**Finding the share of Te replaced by Se that gives Bi2Sb4Te9 (single layer) a wanted electron affinity**

The task is to find the share of Te replaced by Se at which the electron affinity of Bi2Sb4Te9 (single layer) reaches 4.938 eV, within 0.020 eV. We answer it with r2SCAN calculations in the unnamed plane-wave code. Here the available settings are 0, 33.3, 88.9 and 100 %, and results exist for no others.

The first run, at 33.3 %, gives 4.522 eV. Since the result is too low and a single point gives no direction, a second run at 88.9 % is needed. It yields 4.896 eV. On a straight line through the last two points, the target lies at about 95 %. The closest setting we can use is 100 %, and there the result is 4.943 eV. This is within the tolerance, so the search ends here after three runs.

Taken together, the runs described so far are these, listed in the order in which they were performed:

\begin{tabular}{lr}
\hline
share replaced (\%) & electron affinity (eV) \\
\hline
33.3 & 4.522 \\
88.9 & 4.896 \\
100 & 4.943 \\
\hline
\end{tabular}